Calculations with HSE06@PBE in GPAW 26.7.0 are used to search 16 crystals of space group C2/m. The target is a minimum direct gap of 3.053 eV, with a tolerance of 0.200 eV. One candidate is calculated at a time. The geometries were not relaxed with the same method. They had been relaxed with PBEsol in advance. The mean atomic mass requires no new calculation. The table shows it for every candidate.

```
candidate      mean atomic mass (u)
Bi4INO4                      104.08
Sr2MgB2S6                     37.59
Li4BrCl3                      26.75
AlInSe3                       75.74
CaH2CS3Cl                     23.22
HfSi2GeO8                     36.27
LaTaPb2O6                     83.03
LuAl2GaO6                     39.47
Bi3Se4Br                     127.84
ZrHfSi2Ge4O16                 36.35
Li5TaO5                       26.88
Al2Ga2GeO8                    30.31
Mg5Zn2O7                      26.02
Cs3GaO3                       73.78
KHgSe                        106.22
AlGaAg2O4                     47.06
```

Earlier results for crystals of space group C2/m show a pattern. Those with a higher mean atomic mass mostly have a smaller minimum direct gap. This guides the choice of candidates.

First, HfSi2GeO8 is calculated. Its minimum direct gap is 5.204 eV.

This is too high. The next candidate should have a higher mean atomic mass. We take Cs3GaO3, with a mean atomic mass of 73.78 u. It gives 4.542 eV.

Too high. We move to a higher mean atomic mass and select Bi4INO4, with 104.08 u. There the value is 1.050 eV.

A straight line through the last two results puts the target at a mean atomic mass of about 86.70 u. Of the remaining candidates, LaTaPb2O6 comes nearest, at 83.03 u. It gives 3.095 eV.

With this result the target is met. The search ends here.